Exercise: at which biaxial strain in the (100) plane does the in-plane stress of PtGe2 (Pnnm) reach 0.7 GPa, within 0.1 GPa? We answer this with PBE calculations in GPAW. Consider only -1, -0.5, +0.5 and +1 %, since runs at any other setting are not possible here.

Start with -0.5 %. The result is -0.8 GPa.

The value so far is too low. Since more stretching needs more tensile stress, the next setting is +1 %. It gives 1.2 GPa.

A straight line through the last two runs reaches the target at about +0.62 %. The nearest available setting is +0.5 %, which gives 0.7 GPa.

The value is accepted. In total, three runs were made.

All runs are tabulated below in the order performed.

| strain (%) | in-plane stress (GPa) |
|---|---|
| -0.5 | -0.8 |
| 1 | 1.2 |
| 0.5 | 0.7 |